### Screening crystals of space group Cc for a target formation energy

Which of 10 crystals of space group Cc reaches a formation energy of -0.3088 eV/atom, within 0.0200 eV/atom? To answer this, I computed the formation energy of one candidate at a time with PBEsol in VASP 6.6.1.

The following table gives the previously calculated mean nearest-neighbour distance for each candidate.

```
candidate	mean nearest-neighbour distance (Å)
GaInSb2	2.69
AlGaInAs3	2.48
Cd4SnS6	2.47
AlTlAsP	2.45
InSbSe3	2.61
InAgSeS	2.51
AlGa2As3	2.45
Cd4SiS6	2.34
Cd4GeS6	2.38
SiGeSb2O	2.08
```

For crystals of space group Cc, previous results indicate that the formation energy is mostly higher when the mean nearest-neighbour distance is larger. This guided my selection. I started the search with Cd4SnS6, whose formation energy came out as -0.4989 eV/atom. With the result too low, I selected InSbSe3, which has a larger mean nearest-neighbour distance of 2.61 Å. It yielded -0.3058 eV/atom. This matches the target of -0.3088 eV/atom within the tolerance, so the search ended here after two runs.